### Adjustment of the strain along [100] under uniaxial stress to reach a chosen density for NbW7 (P-4m2)

At what strain along [100] under uniaxial stress does the density of NbW7 (P-4m2) reach 17.057 g/cm³, to within 0.020 g/cm³? This is answered with a series of LAK calculations in VASP. The permitted settings are fixed at -0.8, 0, +0.8 and +1.6 %, and no other values can be requested.

The first run, at 0 %, gives 17.171 g/cm³.

Because stretching a crystal usually lowers its density and the current value is too high, the workflow selects +0.8 % as the next setting. It returns 17.095 g/cm³.

Since the value has moved towards the target but not reached it, +1.6 % is tried next, with a result of 17.016 g/cm³.

As the neighbouring settings +0.8 % and +1.6 % bracket 17.057 g/cm³ but both miss the tolerance, the search closes without a result. The nearest value is 17.095 g/cm³, obtained at +0.8 %, and a straight line between the two results meets the target at approximately +1.18 %.